# Search among crystals of space group P3m1 for a given minimum direct gap

This search covers 9 crystals of space group P3m1, and the aim is a minimum direct gap of 2.51 eV within 0.08 eV. Candidates are calculated one by one with PBEsol0 in the unnamed code. The crystal structures had been relaxed with PBEsol before these calculations.

Known in advance, the mean atomic mass of the candidates is shown below.

\begin{tabular}{lr}
\hline
candidate & mean atomic mass (u) \\
\hline
Pb2SeS & 131.4 \\
Ti2SiPbO8 & 38.3 \\
Zn2SeS & 60.4 \\
Al2AsP & 40.0 \\
ZnCdO2 & 52.4 \\
Mg2SeS & 39.9 \\
Cd2SeS & 84.0 \\
Ga2AsP & 61.3 \\
In2AsP & 83.9 \\
\hline
\end{tabular}

Earlier results for crystals of space group P3m1 show that those with a higher mean atomic mass mostly have a smaller minimum direct gap, and this guides the choice.

For Pb2SeS, the first candidate, the minimum direct gap comes out as 2.06 eV. With the result too low, Cd2SeS is chosen for its lower mean atomic mass of 84.0 u. It yields 2.25 eV. Too low. Next comes Ga2AsP, whose mean atomic mass is lower, at 61.3 u, and its result is 2.51 eV. Here the search stops, since this crystal meets the target within the tolerance.